# Finding the biaxial strain in the (0001) plane that gives MgCd2S3 (P3m1) a chosen density

We want to know at which biaxial strain in the (0001) plane the density of MgCd2S3 (P3m1) comes to 3.83 g/cm³, allowing a deviation of 0.01 g/cm³. Calculations with PET-OMAD-S in UPET give the answer. Keep in mind that the settings are fixed in advance. Only 0, +1.2, +2.4 and +3.6 % can be used.

At 0 %, the first run gives a value of 3.98 g/cm³. At this point the value is too high. It is known that stretching a crystal usually lowers its density, so the search moves to +2.4 %. The result there is 3.88 g/cm³. Following a straight line through the last two points, the target should lie near +3.6 %. So the next run is at +3.6 %, the closest setting, and gives 3.83 g/cm³. Since this is close enough to 3.83 g/cm³, the search is complete.